Among 11 lead-doped crystals, we look for a change in volume per atom of 2.536 %, within 0.100 %. Calculations with PBEsol in the unnamed code test the candidates one after another. The distance to the site's neighbours of every candidate is known from earlier calculations. Here they are.

```json
[
  {"candidate": "Al2Ga4P5N", "crystal structure": "C2", "defect": "Pb-doped, cell of 36 atoms", "mean distance to neighbours (Å)": 2.43},
  {"candidate": "AlPt3", "crystal structure": "Cu3Au type", "defect": "Pb-doped, cell of 32 atoms", "mean distance to neighbours (Å)": 2.84},
  {"candidate": "NaLiTaNbO6", "crystal structure": "R3", "defect": "Pb-doped, cell of 40 atoms", "mean distance to neighbours (Å)": 2.56},
  {"candidate": "ScAlN2", "crystal structure": "Cm", "defect": "Pb-doped, cell of 36 atoms", "mean distance to neighbours (Å)": 2.26},
  {"candidate": "AlGaIn3Sb5", "crystal structure": "R3m", "defect": "Pb-doped, cell of 40 atoms", "mean distance to neighbours (Å)": 2.92},
  {"candidate": "Nb3Sn", "crystal structure": "Pm-3n", "defect": "Pb-doped, cell of 32 atoms", "mean distance to neighbours (Å)": 2.97},
  {"candidate": "NiPtSiGe", "crystal structure": "Pmn2_1", "defect": "Pb-doped, cell of 32 atoms", "mean distance to neighbours (Å)": 2.80},
  {"candidate": "CaP", "crystal structure": "P-62m", "defect": "Pb-doped, cell of 36 atoms", "mean distance to neighbours (Å)": 2.59},
  {"candidate": "Sc2GaInN4", "crystal structure": "P2_1/m", "defect": "Pb-doped, cell of 32 atoms", "mean distance to neighbours (Å)": 2.32},
  {"candidate": "NbWMo", "crystal structure": "P3m1", "defect": "Pb-doped, cell of 27 atoms", "mean distance to neighbours (Å)": 2.83},
  {"candidate": "Sc2AlInO6", "crystal structure": "R3", "defect": "Pb-doped, cell of 40 atoms", "mean distance to neighbours (Å)": 2.29}
]
```

Among lead-doped crystals, a larger distance to the site's neighbours mostly goes with a smaller change in volume per atom. Earlier results show this. We use it to pick the next candidate. We start with Pb-doped ScAlN2. The result is 3.158 %. Above target, so the search turns to a larger distance to the site's neighbours. Pb-doped Al2Ga4P5N has 2.43 Å and gives 2.537 %. It meets the tolerance. This crystal is the answer, found after two runs.